## Search for a target elastic constant C13 among crystals of space group P-42m

Among 8 crystals of space group P-42m, we searched for one with an elastic constant C13 of 52 GPa to within 4 GPa. Each candidate was calculated in turn with PET-OMat-S as implemented in UPET. The following table reports, for each candidate, the mean nearest-neighbour distance obtained in earlier calculations.

<table>
<tr><th>candidate</th><th>mean nearest-neighbour distance (Å)</th></tr>
<tr><td>ZnGa6SiN8</td><td>1.888</td></tr>
<tr><td>NaLi2CuMoSe4</td><td>2.526</td></tr>
<tr><td>Zn3Al5Au4</td><td>2.610</td></tr>
<tr><td>Al5Ga2InN8</td><td>1.932</td></tr>
<tr><td>Zn2CdHgTe4</td><td>2.739</td></tr>
<tr><td>In4SbAs2P</td><td>2.668</td></tr>
<tr><td>ScGaB2N4</td><td>1.745</td></tr>
<tr><td>MgCdCu4Sn2S8</td><td>2.365</td></tr>
</table>

Among crystals of space group P-42m, a larger mean nearest-neighbour distance mostly goes with a lower elastic constant C13, according to earlier results. We use this to guide the search. We started with NaLi2CuMoSe4, which gave 19 GPa. The value was too low. The next candidate, MgCdCu4Sn2S8, has a smaller mean nearest-neighbour distance of 2.365 Å, and it gave 52 GPa. It is therefore the crystal that was looked for. The search required two runs.